### Which of the crystals that contain zinc has the wanted Debye temperature: work so far

The question is which of 12 crystals that contain zinc has a Debye temperature of 749.8 K, within 10.0 K. We calculate the Debye temperature with PET-OMat-S in UPET, one candidate at a time.

To guide the choice, the table gives the mean atomic mass of every candidate, which we already have.

```
candidate           mean atomic mass (u)
ZnCdTe2 (P3m1)                    108.25
Zn2CuAuGe2 (R3m)                   89.42
ScZnSi (P-6m2)                     46.14
Zn2Cd2Te3Se (Pmm2)                102.17
ZnIn2Te3Se (Cm)                   108.11
V2Zn5In (C222)                     67.95
ZnSiAsP (Cc)                       49.84
Zn2CdNi (P4/mmm)                   75.47
ZnAl2O4 (spinel)                   26.19
ScZnAsSe (R3m)                     66.06
ZnCu2SiSe4 (I-4)                   67.06
ZnTe (zinc blende)                 96.49
```

Within crystals that contain zinc, earlier results link a higher mean atomic mass to a lower Debye temperature in most cases. This relation shapes the choice of candidates.

Our first calculation was for ScZnSi. Its Debye temperature is 405.3 K.

Since the value is too low, we picked ZnAl2O4, which has a lower mean atomic mass of 26.19 u. The result is 752.4 K.

With this value inside the tolerance, the search is complete and this crystal is the answer.